**Locating the pressure at which Al2BN3 (P3m1) attains a prescribed minimum direct gap**

We ask what pressure brings the minimum direct gap of Al2BN3 (P3m1) to 4.76 eV, allowing a deviation of 0.02 eV. The answer is sought through calculations with vdW-DF-cx in SIESTA. The geometries on which these values rest were obtained earlier by relaxation with r2SCAN. The calculations, however, can be carried out only at the settings 0, 2, 4, 6 and 8 GPa, and the answer must therefore be sought among these values.

At 0 GPa, the starting point, the result is 4.68 eV. The search began at an end of the available settings, where the result proved too low. With every remaining option on the opposite side, the natural next step was 2 GPa, and it produced 4.76 eV. This meets the target 4.76 eV within the tolerance, which concludes the search after two runs.